# Setting the uniaxial stress of In2AsP (Cm) by adjusting the strain along [100] under uniaxial stress

The target is a uniaxial stress of 1.4 GPa for In2AsP (Cm), with a tolerance of 0.1 GPa, and the setting to be varied is the strain along [100] under uniaxial stress. The calculations are done with MACE-MPA-0 in MACE. For this question, the available settings are -2, -1, +1 and +2 %. Runs at any setting in between cannot be made.

The search begins at -2 %, where the result is -1.3 GPa. More stretching needs more tensile stress, as is known from physics. With the current value too low, this fixes the side on which the next setting lies, and -1 % was therefore run. Its result was -0.7 GPa. Drawing a straight line through the last two runs places the target near +2.5 %. The closest setting that can be used is +2 %, and there the result is 1.4 GPa. This result lies close enough to the target, so no further runs are needed.